# Targeting a given surface energy within films that contain tin

The question is which of 13 films that contain tin has a surface energy of 0.47 J/m², within 0.04 J/m². The surface energy is calculated with WC in SIESTA 5.4.2, one candidate at a time. Earlier calculations give the mean nearest-neighbour distance of each candidate, listed in the table below.

```
candidate,crystal structure,film,mean nearest-neighbour distance (Å)
SnPbTeS(11-20),R3m,4.3 Å,2.7518
Ge4SnTe4S(11-20),R3m,6.3 Å,2.6637
CuSn4(110),Ccce,11.1 Å,2.6837
CuAuSn2(10-10),P-3m1,14.7 Å,2.6511
ZnSnF6(10-10),R-3,7.6 Å,1.9560
ZnSnTeC(11-20),R3m,5.7 Å,2.1115
Cu3Sn(100),Pmmn,4.3 Å,2.5720
GeSnTe2(110),P4/mmm,9.2 Å,2.9752
Sn2Sb2Se5(010),Cm,8.9 Å,2.7787
MgSnN2(11-20),P-6m2,5.6 Å,2.1253
SnO2(001),rutile,6.4 Å,2.0185
SnS2(110),I-42d,7.8 Å,2.3708
SnPbSeS(11-20),R3m,6.3 Å,2.6797
```

Within films that contain tin, those with a larger mean nearest-neighbour distance have mostly shown a lower surface energy in earlier results, and the selection follows this rule. CuAuSn2(10-10) comes first and gives 0.96 J/m². With the result above the target, the search moves to a larger mean nearest-neighbour distance and takes GeSnTe2(110) (2.9752 Å), which gives 0.32 J/m². From a linear estimate, the target should correspond to a mean nearest-neighbour distance of about 2.8992 Å. Next is Sn2Sb2Se5(010), whose mean nearest-neighbour distance of 2.7787 Å is nearest to that, giving 0.31 J/m². Contrary to the rule of thumb, Sn2Sb2Se5(010) takes the value further from the target, which shows that the mean nearest-neighbour distance alone does not decide it. The search goes on. The next candidate, Ge4SnTe4S(11-20), has a smaller mean nearest-neighbour distance of 2.6637 Å, chosen because the last result was too low. Its result is 0.48 J/m². This crystal meets the target of 0.47 J/m², so the search ends after four runs.